Screening of films that contain tin by surface energy

The question addressed was which of 14 films that contain tin would have a surface energy of 0.64 J/m² with a tolerance of 0.04 J/m². Calculations with PET-OMat-S in UPET 0.3.1 were performed on one candidate at a time. Values of the mean nearest-neighbour distance for each candidate were available from earlier calculations and are listed in the following table.

| candidate | crystal structure | film | mean nearest-neighbour distance (Å) |
|---|---|---|---|
| Ni2AuSn(001) | Cmcm | 4.3 Å | 2.60 |
| Cs2SnI4Br2(110) | Imm2 | 13.7 Å | 3.06 |
| Ca2GaSn(010) | Amm2 | 6.8 Å | 2.95 |
| PdSn4(001) | Ccce | 13.1 Å | 2.75 |
| WSnO4(100) | Cmmm | 13.6 Å | 2.00 |
| Mg2Sn(111) | antifluorite | 11.8 Å | 2.89 |
| SnC(001) | rock salt | 4.7 Å | 2.30 |
| Sn3N4(0001) | P6_3/m | 8.7 Å | 2.03 |
| Ag3Sn(100) | Pmmn | 4.9 Å | 2.98 |
| Si3Ge4Sn2C(010) | Cm | 3.9 Å | 2.24 |
| LiPd2Sn(110) | Heusler | 4.4 Å | 2.71 |
| CuPdSn2(010) | Pnnm | 3.5 Å | 2.63 |
| AuPdSn2(11-20) | P-3m1 | 8.5 Å | 2.74 |
| Si2GeSnC2(11-20) | P3m1 | 6.9 Å | 1.98 |

For films that contain tin, previous results indicated that the mean nearest-neighbour distance and the surface energy mostly moved in opposite directions, those with a larger mean nearest-neighbour distance having a lower surface energy. This informed the selection.

Ag3Sn(100) was calculated first, and its surface energy was found to be 0.54 J/m².

As the value fell short of the target, the next candidate was Mg2Sn(111), whose mean nearest-neighbour distance was smaller at 2.89 Å. The result was 0.43 J/m².

For Mg2Sn(111), the result moved in the wrong direction, so the mean nearest-neighbour distance alone did not determine the outcome. Being too low, the result led to the choice of LiPd2Sn(110), a crystal with a smaller mean nearest-neighbour distance of 2.71 Å, which yielded 0.81 J/m².

By a linear estimate from the two latest results, the target corresponds to a mean nearest-neighbour distance of about 2.79 Å. The closest remaining candidate, PdSn4(001) at 2.75 Å, yielded 0.56 J/m².

The value lay below the target, so the search moved to a smaller mean nearest-neighbour distance. For AuPdSn2(11-20), with 2.74 Å, the calculation gave 0.64 J/m².

The search concluded with AuPdSn2(11-20), whose value of 0.64 J/m² met the target.